In this example we search 11 crystals of space group R3 that contain oxygen for one with a band gap of 1.3 eV, within 0.2 eV. Each candidate's band gap is calculated in turn with r2SCAN in VASP. These calculations start from crystal structures that had been relaxed with another method, namely PBE.

Before we start, here is the mean atomic mass of each candidate, which is known in advance.

```
candidate   mean atomic mass (u)
BaSc2SnO6                   44.2
SrSc2SnO6                   39.2
FeRuBi2O6                   67.1
MgZnGe2O6                   33.1
LuGa3O6                     48.0
MgZnSi2O6                   24.2
Ca2MgZn3O6                  33.0
Li2NbPO6                    23.4
TiAl2BiO6                   40.7
CaSc2SnO6                   34.5
Cd2GeSnO6                   51.2
```

For crystals of space group R3 that contain oxygen, earlier results suggest that the band gap is mostly smaller where the mean atomic mass is higher. This is our guide in choosing the next candidate.

First, MgZnSi2O6: the calculation gives 5.1 eV. Too high. Following the rule of thumb, we move to a higher mean atomic mass and try LuGa3O6 (48.0 u), which gives 3.3 eV. We are above the target, so we go to FeRuBi2O6, whose mean atomic mass is higher at 67.1 u. This gives 0.0 eV. That is too low, so we pick a crystal with a lower mean atomic mass: Cd2GeSnO6, whose mean atomic mass is 51.2 u. It gives 1.2 eV. The result is near enough to 1.3 eV, and this crystal is the one we wanted.